Goal: among 11 crystals that contain copper, find one with a density of 4.2 g/cm³ within 0.2 g/cm³. The density is computed with MACE-MPA-0 in MACE for one candidate after another.

For each candidate I already have the mean atomic mass:

| candidate | structure | mean atomic mass (u) |
|---|---|---|
| Cu3SbS4 | I-43m | 55.1 |
| AlNiCuAg | P4mm | 64.3 |
| Ce4Cu2AuPd | Pmmm | 123.9 |
| Cu3Au3Sn2 | P-6m2 | 127.4 |
| Cu3Ag3Sn2 | P-6m2 | 94.0 |
| Ga3CuP2S2 | P-4m2 | 49.8 |
| Cu3Pd3Sn2 | P-6m2 | 93.4 |
| V2CuS4 | spinel | 42.0 |
| Ni6Cu2AuSn3 | P-3m1 | 86.0 |
| NaHfCu3Se4 | P-43m | 78.7 |
| LiNi3Cu3Ge | Amm2 | 55.8 |

Among crystals that contain copper, a higher mean atomic mass has mostly gone with a higher density in earlier results, so I chose the next candidate on that basis.

The first candidate is Ni6Cu2AuSn3, with a density of 10.3 g/cm³. Since the result is above the target, I picked a crystal with a lower mean atomic mass: V2CuS4, at 42.0 u. It gives 4.1 g/cm³. This crystal meets the criterion, so I stopped after two runs.